Minimum direct gap across crystals that contain selenium

We look for a crystal among 12 crystals that contain selenium with a minimum direct gap of 1.018 eV. A deviation of up to 0.070 eV is accepted. Each candidate is calculated separately with Quantum ESPRESSO 7.5 at the AM05 level. We did not relax the structures again here. They had already been relaxed with PBEsol. Each candidate comes with a known mean atomic mass, shown here.

```
candidate         mean atomic mass (u)
Zn5Te4Se (R3m)                      92
ZnCdSeS (P3m1)                      72
NaInSe2 (R-3m)                      74
NaLaSe2 (R-3m)                      80
Zn2TeSe (P-4m2)                     84
Mg5Se4S (R3m)                       47
MgZn3Se2S2 (R3m)                    55
Mg4Te3Se (P-6m2)                    70
Y2SeO2 (P-3m1)                      58
CaZnCdSe3 (P3m1)                    76
Zn4SeS3 (P3m1)                      55
Zn3Te2Se (P3m1)                     88
```

The choice is guided by earlier results for crystals that contain selenium. They show that a higher mean atomic mass mostly comes with a smaller minimum direct gap.

The first candidate is Y2SeO2. Its minimum direct gap comes out as 2.465 eV.

The result is above the target. The next candidate should have a higher mean atomic mass. We take Zn3Te2Se, whose mean atomic mass is 88 u, and get 0.649 eV.

Too low. We move to a lower mean atomic mass and try NaLaSe2 (80 u). The result is 2.598 eV.

A straight line through the last two points hits the target near a mean atomic mass of 86 u. The best remaining match is Zn2TeSe, at 84 u. Its result is 0.990 eV.

This crystal meets the target of 1.018 eV within the tolerance. We stop here, after four runs.